### Tuning the volume per atom of TaAs (I4_1md) by pressure

The aim is to find the pressure at which the volume per atom of TaAs (I4_1md) reaches 17.38 Å³, within 0.05 Å³. This is determined by a series of optB88-vdW calculations in CP2K. Calculations are available only at the following settings: 0, 4, 8 and 12 GPa.

A first calculation is made at 0 GPa and returns 17.75 Å³. The result up to this point is too high. Given that pressure lowers the volume per atom, the setting 8 GPa is examined next. It gives 17.00 Å³. A linear estimate from the two latest runs gives approximately 3.9 GPa. The nearest available setting is 4 GPa, where the result is 17.35 Å³. This value satisfies the tolerance, and the search therefore ends.